## Reaching a target lattice parameter c in TiO2 (I4_1/amd) by varying the pressure

The aim is to find the pressure at which the lattice parameter c of TiO2 (I4_1/amd) reaches 9.2742 Å, within 0.0100 Å. Calculations with LDA in CP2K are used to answer this. Runs can be performed at 0, 2.5, 5 and 7.5 GPa, and at no settings in between.

The first run, at 0 GPa, gives 9.4553 Å. At this point the result is too high. It is known that pressure usually shortens the lattice parameters. This points the search toward 2.5 GPa, where the value is 9.3649 Å. According to a straight line through the previous two runs, the target lies at about 5.0 GPa. At 5 GPa, the setting closest to this, the calculation gives 9.2791 Å. This meets the target of 9.2742 Å within the tolerance, so the search stops after three runs.